Finding the biaxial strain in the (0001) plane at which Ag3AsSe3 (R3c) reaches a chosen minimum direct gap

Our question concerns Ag3AsSe3 (R3c): what biaxial strain in the (0001) plane brings its minimum direct gap to 0.858 eV, give or take 0.007 eV? To find out, we run PBE+D3(BJ) calculations in VASP. Before these calculations, all structures were relaxed with a different method, PBEsol. You are limited to the settings 0, +0.75, +1.5 and +2.25 %, and no runs can be made at values in between.

We begin with a run at +0.75 %, which gives 0.880 eV. That is above the target, but one point is not enough to know in which direction to move. A second run at +1.5 % gives 0.846 eV. Although the target of 0.858 eV lies between the results for +0.75 % and +1.5 %, which are neighbours among the available settings, neither result is close enough to count. The best we can report is +1.5 %, giving 0.846 eV. Interpolating linearly between the two results suggests that the target would be reached at about +1.24 %.